Matching a required shear modulus within crystals with the zinc-blende structure

Among 9 crystals with the zinc-blende structure, we look for one whose shear modulus equals 14.88 GPa within 3.00 GPa. GPAW 26.7.0 calculates the shear modulus at the r2SCAN level for one candidate at a time.

We already know the mean nearest-neighbour distance of each candidate from earlier calculations, listed here.

```json
[
  {"candidate": "InP", "mean nearest-neighbour distance (Å)": 2.55},
  {"candidate": "LiBr", "mean nearest-neighbour distance (Å)": 2.54},
  {"candidate": "CdO", "mean nearest-neighbour distance (Å)": 2.20},
  {"candidate": "SnC", "mean nearest-neighbour distance (Å)": 2.18},
  {"candidate": "TaC", "mean nearest-neighbour distance (Å)": 2.08},
  {"candidate": "BAs", "mean nearest-neighbour distance (Å)": 2.07},
  {"candidate": "GaAs", "mean nearest-neighbour distance (Å)": 2.46},
  {"candidate": "CuI", "mean nearest-neighbour distance (Å)": 2.62},
  {"candidate": "TiC", "mean nearest-neighbour distance (Å)": 2.04}
]
```

The choice draws on earlier results for crystals with the zinc-blende structure: where the mean nearest-neighbour distance is larger, the shear modulus is mostly lower.

We start with GaAs, which gives 47.02 GPa.

Above target. Next comes CuI, with a larger mean nearest-neighbour distance (2.62 Å), and the result is 14.80 GPa.

That result matches the target within the tolerance, and this crystal is the one the search looks for.